At which share of Te replaced by As does the lattice parameter a of ZnCdHg2Te4 (Pmm2) come to 4.57 Å, within 0.01 Å? The question is addressed by calculations with PBE, carried out in VASP. Because the runs were restricted to 0, 6.25, 12.5 and 25 %, intermediate settings are not considered here.

At 12.5 %, the initial calculation yields 4.51 Å. The value is too low. Since one run alone does not indicate the direction, a second calculation follows at 0 %, yielding 4.61 Å. According to a linear estimate from the last two runs, the target lies at about 5.0 %. A run at the nearest available setting, 6.25 %, gives 4.57 Å. After three runs, the setting 6.25 % yields 4.57 Å, which meets the target of 4.57 Å.